**Choosing the shear strain between [1-100] and [11-20] at which Ba3P6N8O6 (P-3) attains a required minimum direct gap**

At which shear strain between [1-100] and [11-20] does the minimum direct gap of Ba3P6N8O6 (P-3) reach 4.79 eV, to within 0.01 eV? Calculations with PBE in SIESTA 5.4.2 are used to find out. The geometries were not relaxed with the method used here but beforehand with PBEsol. Only the settings 0, +1.5, +3 and +4.5 % are available for calculation.

Starting at 0 %, we obtain 4.84 eV.

With the first setting already at the limit of the range and its result too high, every remaining candidate lies on one side. Next in line is +3 %, with a result of 4.74 eV.

From the last two runs, a linear estimate places the target near +1.5 %. The run at +1.5 %, the nearest available, yields 4.79 eV.

This is within the tolerance of the target, and the search is complete.